Determination of the strain along [111] under uniaxial stress at which LiCl (rock salt) attains a target minimum optical phonon frequency

The strain along [111] under uniaxial stress at which the minimum optical phonon frequency of LiCl (rock salt) reaches 197 cm⁻¹, within 1 cm⁻¹, was sought by calculations at the PET-MAD-S 1.6 level with UPET. For this search, computations are limited to the settings -2, -1, +1 and +2 %.

A first calculation was made at +1 %, yielding 185 cm⁻¹. With the value below the target and only one run available, a second point was required. At +2 %, 180 cm⁻¹ was obtained. According to a straight line through the last two runs, the target lies at about −1.4 %. The closest setting available, −1 %, gave 193 cm⁻¹. A linear estimate from the two most recent runs gives about −1.9 %. Since −2 % is the nearest available setting, it was used. The result was 196 cm⁻¹. The target of 197 cm⁻¹ is thus met within the tolerance, and the search is ended after four runs.